# How the biaxial strain in the (001) plane must be set to reach the wanted volume per atom in Ag2SnPbTe4 (I-4)

The volume per atom of Ag2SnPbTe4 (I-4) is to be brought to 35.574 Å³, within 0.020 Å³, by choosing the biaxial strain in the (001) plane. Each run is a PET-OMAD-S calculation in UPET. The runs are restricted to -0.8, 0, +0.8 and +1.6 %, and no other settings are available.

At +1.6 % the result is 35.998 Å³.

The current result is too high. Given that stretching a crystal usually gives it more volume, +0.8 % is the sensible next choice, and it yields 35.869 Å³.

A straight line through the last two runs reaches the target at about -1.03 %. The nearest available setting is -0.8 %, which gives 35.573 Å³.

The result agrees with the target of 35.574 Å³ within the tolerance, so no further runs are needed.

The following table sets out each run in turn, in the order in which the calculations were made.

```
strain (%)  volume per atom (Å³)
1.6                       35.998
0.8                       35.869
-0.8                      35.573
```